Locating a wanted maximum gap near the Fermi level among point defects in crystals that contain scandium

Which of 11 point defects in crystals that contain scandium has a maximum gap near the Fermi level of 0.38 eV, within 0.03 eV? The maximum gap near the Fermi level is calculated with rev-vdW-DF2 in VASP 6.6.1, one candidate at a time.

Earlier calculations give the following distance to the site's neighbours for each of the candidates.

| candidate | crystal structure | defect | mean distance to neighbours (Å) |
|---|---|---|---|
| Sc4GeTe7 | P-3m1 | Sb-doped, cell of 36 atoms | 2.97 |
| Sc2Ge2Te5 | P-3m1 | Hg-doped, cell of 36 atoms | 3.34 |
| Sc2GeSb2Se7 | P-3m1 | 14.3% I | 3.41 |
| Sc2Ge2S5 | P-3m1 | Ti-doped, cell of 36 atoms | 2.54 |
| ScSnSbTe4 | R3m | I-doped, cell of 28 atoms | 3.27 |
| ScAlSe3 | P3m1 | Sn-doped, cell of 35 atoms | 2.73 |
| ScGe2SbSe5 | P3m1 | 5% Cl | 2.67 |
| ScGe2SbTe5 | P3m1 | 5% I | 3.18 |
| ScHO2 | Cmc2_1 | 12.5% N | 1.04 |
| ScGeBiTe4 | R3m | Ti-doped, cell of 28 atoms | 2.88 |
| ScGeSbTe4 | R3m | Li-doped, cell of 28 atoms | 2.93 |

Since earlier results for point defects in crystals that contain scandium show that those with a larger distance to the site's neighbours mostly have a smaller maximum gap near the Fermi level, the distance to the site's neighbours of each candidate offered a guide to where its maximum gap near the Fermi level would lie.

Starting with Sn-doped ScAlSe3, the calculation gives 1.05 eV. With the value too high, a candidate with a larger distance to the site's neighbours follows. I-doped ScSnSbTe4, whose distance to the site's neighbours is 3.27 Å, gives 0.36 eV. The target is reached with I-doped ScSnSbTe4, at 0.36 eV. In total, two runs were made.